TaSnS4 (single layer): finding the share of S replaced by Se for a given mean nearest-neighbour distance

The task is to find the share of S replaced by Se at which TaSnS4 (single layer) has a mean nearest-neighbour distance of 2.501 Å, within 0.006 Å. The runs use WC in GPAW. Only the following settings are available: 0, 25, 62.5, 87.5 and 100 %.

At 87.5 %, the first run gives 2.570 Å. Too high. A single run cannot tell which way to go. The next run is at 62.5 %: 2.546 Å. By a linear estimate the target lies near 16 %. The nearest setting available is 25 %. Result: 2.505 Å. That meets the tolerance, and the search stops after three runs.